A search among crystals that contain magnesium for a given effective electron mass

The search covers 11 crystals that contain magnesium, with a target effective electron mass of 0.219 mₑ and a tolerance of 0.010 mₑ. The effective electron mass of one candidate at a time is calculated with AM05 in VASP 6.6.1. Structural relaxation preceded these calculations and was carried out with PBE. Earlier calculations give the following values of band gap for the candidates.

```
candidate          band gap (eV)
Ba2MgF6 (P-3m1)              5.2
MgZn3Cd2O6 (C2)              0.6
Ba2MgCl6 (P-3m1)             3.7
MgZnGe2O6 (R3)               2.8
Ba2MgBr6 (P-3m1)             2.7
Mg6SeS5 (P3m1)               2.7
MgZnSiGeO6 (R3)              3.4
MgSnO2 (Imma)                1.8
Mg3ZnCd2O6 (C2/m)            1.4
MgZnSi2O6 (R3)               4.3
Mg2ZnCd3O6 (C2/m)            0.6
```

Among crystals that contain magnesium, those with a larger band gap have mostly had a larger effective electron mass in earlier results, and the search uses this as a guide. For MgZn3Cd2O6, the first candidate, the effective electron mass comes out as 0.127 mₑ. With the result too low, the search turns to a larger band gap. MgSnO2, with 1.8 eV, gives 0.299 mₑ. Drawing a straight line through the two latest results gives a band gap of roughly 1.2 eV. Among the candidates left, Mg3ZnCd2O6 (1.4 eV) is closest and gives 0.223 mₑ. The result agrees with the target of 0.219 mₑ within the tolerance. The search ends with this crystal.